At which biaxial strain in the (100) plane does the band gap of CsPbIBr2 (P4/mmm) reach 1.327 eV, within 0.004 eV? We answer this with calculations using PBE+D3 in CP2K. The available settings are -0.8, 0, +0.8 and +1.6 %. Values between them cannot be run.

Run 1 is at 0 % and gives 1.358 eV. Too high. A single run does not say which way to change the setting, so the next run is at +0.8 %. It gives 1.386 eV. The linear estimate from the last two runs is about −0.89 %. At −0.8 %, the nearest available setting, the result is 1.326 eV. No further runs are needed, because this value is within the tolerance. In total, the search took three runs.